We search 17 point defects in crystals that contain oxygen for a change in volume per atom of -3.32 %, within 0.30 %. Candidates are calculated one by one with HSE06 in the unnamed code. We already know the distances to the site's neighbours from earlier calculations. They are:

| candidate | crystal structure | defect | mean distance to neighbours (Å) |
|---|---|---|---|
| Ba2In2O5 | Ima2 | Se-doped, cell of 36 atoms | 2.5180 |
| ScVO4 | I4_1/amd | S-doped, cell of 36 atoms | 2.0444 |
| ZnO | zinc blende | Te-doped, cell of 32 atoms | 2.4859 |
| In2Ge2O7 | C2/m | B-doped, cell of 33 atoms | 1.4816 |
| BaZrO3 | I4/mcm | V-doped, cell of 40 atoms | 1.9843 |
| YTaO4 | C2/c | 25% Mo | 1.8644 |
| AlBiO3 | R3c | 7.14% Sb | 2.3709 |
| TaGaO4 | P2/c | P-doped, cell of 24 atoms | 2.1399 |
| CoPdO2 | R-3m | Cu-doped, cell of 28 atoms | 1.9179 |
| LaNiO3 | R-3c | H-doped, cell of 40 atoms | 1.8680 |
| LiLa2FeO6 | R-3 | Ir-doped, cell of 40 atoms | 1.9410 |
| Zr3TiO8 | P-43m | Hf-doped, cell of 48 atoms | 1.9941 |
| YGaO3 | Pnma | P-doped, cell of 40 atoms | 2.4398 |
| Mg2V2O7 | C2/m | P-doped, cell of 33 atoms | 2.1939 |
| TaNO | C2/m | Bi-doped, cell of 48 atoms | 2.1789 |
| Sc2Ge2O7 | C2/m | Se-doped, cell of 33 atoms | 2.2128 |
| RuO2 | Pa-3 | 25% Bi | 2.3367 |

For point defects in crystals that contain oxygen, earlier results show that a larger distance to the site's neighbours mostly goes with a larger change in volume per atom. This guides the choice.

1. The first calculation, for S-doped ScVO4, gives a change in volume per atom of 3.59 %.
2. That is too high. So we take a crystal with a smaller distance to the site's neighbours: B-doped In2Ge2O7, at 1.4816 Å. It gives -3.17 %.

This crystal fits. No further candidate is needed.